# Biaxial strain in the (110) plane as a control parameter for the minimum direct gap of BaTiO3 (P4mm)

At which biaxial strain in the (110) plane does the minimum direct gap of BaTiO3 (P4mm) reach 2.021 eV, within 0.020 eV? This section answers the question with LDA calculations in Quantum ESPRESSO 7.5. The crystal structures used in these calculations had previously been relaxed with r2SCAN. Calculations are available only at -2.4, -1.6, -0.8 and 0 %.

Beginning at -1.6 %, the calculation returns 2.076 eV.
The result lies above the target. To find out which way to move, a second run is made at 0 %, giving 2.246 eV.
From a linear estimate through the last two points, the target lies at about -2.12 %. The next run therefore uses -2.4 % and gives 1.970 eV.
The search ends without a suitable setting. The target 2.021 eV lies between the results for the neighbouring settings -2.4 % and -1.6 %, but neither falls within the tolerance. The closest is -2.4 %, with 1.970 eV, and a straight line between the two results reaches the target at about -2.02 %.